For Hf3N2 (R3m), the in-plane stress should come to −3.46 GPa, within 0.30 GPa. Calculations with CHGNet 0.3.0 in the chgnet package determine the biaxial strain in the (10-10) plane needed. Calculations are available only at the following settings: -1.6, -0.8, +0.8 and +1.6 %.

The first run, at −0.8 %, gives −1.56 GPa. So far the result is too high. It is known that more stretching needs more tensile stress. The search therefore continues with −1.6 % and obtains −3.28 GPa. That falls within the tolerance, which ends the search. It took two runs in total.